# Which biaxial strain in the (001) plane gives GaInS3 (C2/m) the minimum direct gap we want?

At which biaxial strain in the (001) plane does the minimum direct gap of GaInS3 (C2/m) reach 1.28 eV, to within 0.01 eV? Calculations with r2SCAN in VASP 6.6.1 can answer that. Not every setting is open to calculation. Runs can be carried out at -0.5, 0, +0.5 and +1 % only.

At -0.5 %, the starting point, the result is 1.40 eV. With the first run at a limit of the range and its value too high, the remaining candidates all lie on one side. Trying +0.5 % next gives 1.28 eV. With that, the target of 1.28 eV is met within the tolerance after two runs.